The biaxial strain in the (0001) plane at which In2SeS (P-6m2) reaches the wanted volume per atom

You wanted to know what biaxial strain in the (0001) plane brings the volume per atom of In2SeS (P-6m2) to 27.93 Å³, give or take 0.07 Å³. I ran SevenNet-l3i5+D3(BJ) calculations in SevenNet 0.13.0 to find out. The calculations can only be run at -1, 0, +1 and +2 %.

To begin with I did a run at -1 % and got 27.73 Å³. Because stretching a crystal usually gives it more volume, a value that is too low tells you which side of the range to search. I therefore went to 0 % and got 28.09 Å³. So the search ends without a match. The target, 27.93 Å³, falls between the results for the neighbouring settings -1 % and 0 %, and neither is within the tolerance. The closest result is 28.09 Å³, for 0 %. On a straight line between the two, the target would be met at about -0.4 %.